Finding a prescribed effective hole mass within crystals that contain tin

Using r2SCAN in VASP 6.6.1, we calculate the effective hole mass of one candidate after another from 10 crystals that contain tin until one comes within 0.060 mₑ of 0.430 mₑ. The table below lists the minimum direct gap of each candidate, taken from earlier calculations.

| candidate | structure | minimum direct gap (eV) |
|---|---|---|
| Si3SnC4 | Amm2 | 1.63 |
| WSnO4 | Pnna | 1.37 |
| HfPtSn2Se8 | C2/m | 0.48 |
| Zr3SnPb2O9 | P4/mmm | 2.54 |
| ZnSnP2 | I-42d | 1.27 |
| MgZnSn2O6 | R3 | 2.60 |
| Mg2GeSnO6 | Cc | 2.85 |
| Ag2WSnO6 | R-3 | 2.40 |
| Ba2CaSn3O9 | P-3m1 | 2.14 |
| Ge2Sn6Te2Se5S | Pm | 1.06 |

For crystals that contain tin, previous results indicate that the effective hole mass is mostly larger where the minimum direct gap is larger. The search makes use of this when choosing the next crystal.

We start with MgZnSn2O6. Its effective hole mass is 1.876 mₑ. Since the value exceeds the target, the next candidate should have a smaller minimum direct gap. This is Si3SnC4, at 1.63 eV, which yields 0.450 mₑ. This crystal meets the requirement, and the search is complete.